At which biaxial strain in the (001) plane does BaSrZr2O6 (Cmcm) reach an in-plane stress of −2.19 GPa, within 0.40 GPa? We answer that by running MACE-MPA-0 calculations in MACE 0.3.16. Keep in mind that the choices are -1.6, -0.8, +0.8 and +1.6 %. We can't do a run at any other setting.

We start at −1.6 % and get −4.49 GPa.

We know that more stretching needs more tensile stress. With the current value too low, the sensible next step is +0.8 %, and that gives 2.21 GPa.

If you draw a straight line through the last two points, it reaches the target near −0.78 %. So we go to −0.8 %, the closest available, and get −2.22 GPa.

This result meets the target within the tolerance, and with three runs made, we're finished.